At which strain along [100] under uniaxial stress does the volume per atom of W3Mo5 (Cmm2) come to 15.744 Å³, within 0.010 Å³? This is determined here with PBEsol calculations carried out in Quantum ESPRESSO 7.5. For this question, the available settings are 0, +1.2, +2.4 and +3.6 %. Runs at any setting in between cannot be made.

The initial run is made at 0 % and gives 15.493 Å³. Stretching a crystal usually gives it more volume, as is known from physics. With the current value too low, this fixes the side on which the next setting lies, and +1.2 % was therefore run. Its result was 15.571 Å³. The last two runs define a straight line that crosses the target at about +3.9 %. Of the available settings, +3.6 % is closest, and it yields 15.741 Å³. This is close enough to the target to end the search, which took three runs in total.